**Choosing among crystals of space group P3m1 that contain arsenic by maximum zone-centre phonon frequency without LO shift**

Which crystal has a maximum zone-centre phonon frequency without LO shift of 313.19 cm⁻¹, within 10.00 cm⁻¹? There are 10 crystals of space group P3m1 that contain arsenic to choose from. We calculate the maximum zone-centre phonon frequency without LO shift for one at a time, with PET-OMat-S in UPET. The table lists the bulk modulus for each candidate. These values come from earlier calculations.

| candidate | bulk modulus (GPa) |
|---|---|
| Al6Sb3As2P | 57 |
| AlIn2SbAs4 | 44 |
| AlIn7Sb5As3 | 42 |
| Al3Ga3BiAs5 | 56 |
| FeRhBiAs | 71 |
| B3SbAsP | 122 |
| Al5GaSb3As3 | 55 |
| ScAlIn2As4 | 53 |
| Al5GaAs3P3 | 72 |
| Al2InBAs4 | 67 |

For crystals of space group P3m1 that contain arsenic, earlier results link the two properties: a higher bulk modulus mostly comes with a higher maximum zone-centre phonon frequency without LO shift. This tells us which candidate to try.

First we calculate B3SbAsP. This gives 760.54 cm⁻¹. Too high. We move to a lower bulk modulus and choose Al3Ga3BiAs5 (56 GPa). This gives 361.12 cm⁻¹. Fit a straight line to the last two results. The target then lies at a bulk modulus of roughly 48 GPa. So we take AlIn2SbAs4, whose bulk modulus is 44 GPa. It gives 299.25 cm⁻¹. This is too low. So we pick a crystal with a higher bulk modulus: ScAlIn2As4, with 53 GPa. It gives 321.25 cm⁻¹. This crystal meets the target of 313.19 cm⁻¹. We stop after four runs.